We search 15 crystals that contain gold for a maximum atomic spin moment of 7.20 μB, within 0.20 μB. The calculations use PBE+U in VASP. One candidate is done at a time.

From earlier calculations, the volume per atom is known for every candidate. It is listed below.

| candidate | volume per atom (Å³) |
|---|---|
| FeAuO3 (Cm) | 13.51 |
| CoAu2O4 (Pnma) | 13.76 |
| Gd3CoCu3Au2 (R-3) | 19.77 |
| Gd2AuAs3 (Pnma) | 23.05 |
| EuLuInAu2 (P4_2/mnm) | 24.64 |
| Gd3Cu2Au (Fd-3m) | 22.40 |
| MnAu2F8 (P2_1/c) | 16.38 |
| MnAuF4 (I4/mcm) | 13.42 |
| CoAuF3 (R-3c) | 13.37 |
| GdAuGe3 (Cmmm) | 21.71 |
| VNiAuF6 (P4_2nm) | 13.84 |
| GdAu3Pb6 (Cmcm) | 28.67 |
| Eu10Au3Ru (P6_3/mmc) | 33.19 |
| MnAu2O3 (Pmmn) | 13.73 |
| Na4FeAuO5 (Cmcm) | 13.72 |

Among crystals that contain gold, earlier results link the two properties. When the volume per atom is larger, the maximum atomic spin moment is mostly larger. The choice follows this.

The first candidate is CoAuF3. Its maximum atomic spin moment comes out at 2.82 μB. The last result is too low. So a crystal with a larger volume per atom is next: GdAu3Pb6, with 28.67 Å³. It gives 7.10 μB. This meets the target: GdAu3Pb6, with 7.10 μB. It took two runs.